Which of these 14 crystals that contain nitrogen has a maximum zone-centre phonon frequency without LO shift of 974.26 cm⁻¹, within 10.00 cm⁻¹? To answer that, the candidates were calculated one at a time with PET-OMat-S in UPET 0.3.1.

Earlier calculations give the mean nearest-neighbour distance for every candidate, listed here:

| candidate | structure | mean nearest-neighbour distance (Å) |
|---|---|---|
| Zr3Hf2NbN6 | P3m1 | 2.26 |
| Li4BrN | P-43m | 1.92 |
| Zr2SiN4 | Imma | 2.01 |
| Y3Al4N7 | C2/m | 2.07 |
| Mn3Co3Ni2N2 | P-4m2 | 2.01 |
| ZrCrN2 | P4/mmm | 2.20 |
| HfVRuN3 | I4mm | 2.05 |
| TaNb3As2N2 | Pmm2 | 2.41 |
| HfCrN2 | P3m1 | 2.01 |
| Si5PbN8 | Pm | 1.77 |
| Zr2HfCN2 | P-3m1 | 2.27 |
| Ta2VN3 | Pmn2_1 | 2.16 |
| CaHfPN | R3m | 2.45 |
| Sc4AlIn2N7 | R3m | 2.24 |

The choice is guided by earlier results for crystals that contain nitrogen: in those, a larger mean nearest-neighbour distance mostly came with a lower maximum zone-centre phonon frequency without LO shift.

Starting with Li4BrN, the calculated maximum zone-centre phonon frequency without LO shift is 735.46 cm⁻¹. The value is too low. Going to a smaller mean nearest-neighbour distance leads to Si5PbN8 at 1.77 Å, which gives 980.71 cm⁻¹. This is close enough to the target of 974.26 cm⁻¹, so the search ends here, after two runs.